**Targeting a prescribed in-plane stress of ScInN2 (C2/m) via the biaxial strain in the (001) plane**

The target is an in-plane stress of -2.95 GPa ± 0.70 GPa for ScInN2 (C2/m). The biaxial strain in the (001) plane is varied and each setting is evaluated with PBEsol in VASP. Calculations are available only at the following settings: -1.6, -0.8, +0.8 and +1.6 %.

The search starts at +0.8 %, giving 3.17 GPa. The current value is too high. Since more stretching needs more tensile stress, the next run uses -1.6 % and gives -6.97 GPa.

Taking the last two results as linear gives about -0.65 % for the target. The nearest available setting is -0.8 %, with -3.38 GPa. With this result inside the tolerance, the search concludes after three runs.

All runs described above are listed below in the order performed.

```
strain (%)	in-plane stress (GPa)
0.8	3.17
-1.6	-6.97
-0.8	-3.38
```